Finding the pressure at which ZrNb5N6 (Cmmm) reaches a target lattice parameter c

Question: at which pressure does the lattice parameter c of ZrNb5N6 (Cmmm) reach 4.4214 Å, within 0.0030 Å? Calculations with r2SCAN in VASP answer it. Runs are possible only at 0, 3, 6, 9 and 12 GPa.

At 0 GPa, the first result is 4.4493 Å. The value so far is too high. Since pressure usually shortens the lattice parameters, the next run uses 6 GPa. It gives 4.4230 Å. This lies within the tolerance, so the search ends after two runs.